The band gap was to come to 2.920 eV, within 0.100 eV, for one of 11 crystals that contain cadmium. The candidates were calculated singly with PBEsol+D3 in SIESTA. The crystal structures had been relaxed with PBEsol beforehand. The table below lists the known mean atomic mass of each candidate.

| candidate | structure | mean atomic mass (u) |
|---|---|---|
| Zn6Cd2SeS7 | P3m1 | 58 |
| MgCdSn2O6 | R3 | 47 |
| Cd7HgSe8 | Cm | 101 |
| MgCd3S4 | P2_1/m | 61 |
| CaCdF4 | C2/m | 38 |
| CdSe2O5 | C2/c | 44 |
| Cd5Te3Se2 | I-4m2 | 110 |
| MgCdHgTe3 | P3m1 | 120 |
| Cd7HgS8 | Cm | 78 |
| Cd2As2O7 | C2/m | 44 |
| Al2CdSe4 | I-4 | 69 |

Earlier results for crystals that contain cadmium showed that those with a higher mean atomic mass mostly had a smaller band gap. This guided the choice of candidates. For Cd5Te3Se2, the first candidate, the band gap came out as 0.581 eV. Being too low, the result pointed to a lower mean atomic mass. Zn6Cd2SeS7 (58 u) was calculated next and gave 1.423 eV. Too low, so the search moved to a lower mean atomic mass, choosing CaCdF4 at 38 u. It gave 4.291 eV. A straight line through the last two results put the target at a mean atomic mass of about 48 u. Of the candidates left, MgCdSn2O6 came nearest, at 47 u, and gave 1.639 eV. The result was too low. Next came CdSe2O5, with a lower mean atomic mass of 44 u, which gave 2.905 eV. That result was within the tolerance, and the search among the crystals ended with this one.